Screening single layers by effective electron mass

The task: among 11 single layers, find one with an effective electron mass of 0.40 mₑ, within 0.03 mₑ. Each candidate is calculated in turn with PBEsol in FLEUR. The structures were relaxed beforehand with r2SCAN, a different method.

From earlier calculations, we already have the band gap for each candidate:

```
candidate  band gap (eV)
BaBi2Te4           1.047
ScGeBiS4           1.172
PdS2               1.182
GaInSe2            1.459
BaSb2Te4           0.743
ScGeBiSe4          0.963
AlCl3              5.557
Al2TeSe            1.607
BN                 4.647
Ga2TeSe            1.235
In2TeSe            1.121
```

Among single layers, a larger band gap mostly goes with a larger effective electron mass. Earlier results show this. We use it to pick the next candidate.

We start with In2TeSe. The result is 0.17 mₑ.

Below target, so the search turns to a larger band gap. Al2TeSe has 1.607 eV and gives 0.40 mₑ.

This is within the tolerance. It is the crystal we were looking for.